Goal: find the biaxial strain in the (0001) plane at which the volume per atom of Al2AsP (R-3m) reaches 17.717 Å³, within 0.030 Å³. Calculations with revPBE in GPAW 26.7.0 are used to answer this. We can run at -1, 0, +1 and +2 %, with nothing in between.

At +2 %, the first calculation returns 18.105 Å³. Because stretching a crystal usually gives it more volume, a value that is too high means stepping toward +1 %. Result: 17.927 Å³. The target should fall at about -0.2 %, going by a straight line through the last two runs. 0 % is the nearest available choice and gives 17.734 Å³. That is within tolerance, so the search stops here.

Below is the full list of runs, kept in the order in which they were done.

```
strain (%)  volume per atom (Å³)
2                         18.105
1                         17.927
0                         17.734
```